We seek the strain along [0001] under uniaxial stress for which the calculated Fermi velocity of SiGe2Pb (R3m) equals 6.23 ×10⁵ m/s within 0.03 ×10⁵ m/s. All runs use PBE in VASP. The setting can take only the values 0, +0.8, +1.6 and +2.4 %, and each run uses one of these.

At 0 %, the starting point, the result is 6.04 ×10⁵ m/s. An extreme setting was used first, and the value it produced is below the target. Because no setting lies further out, the search proceeds inward to +1.6 %, which gives 6.41 ×10⁵ m/s. A straight line through the last two points puts the target near +0.82 %. We run at +0.8 %, the nearest available setting, and obtain 6.22 ×10⁵ m/s. The result lies within the tolerance of the target value, and the search stops after three runs.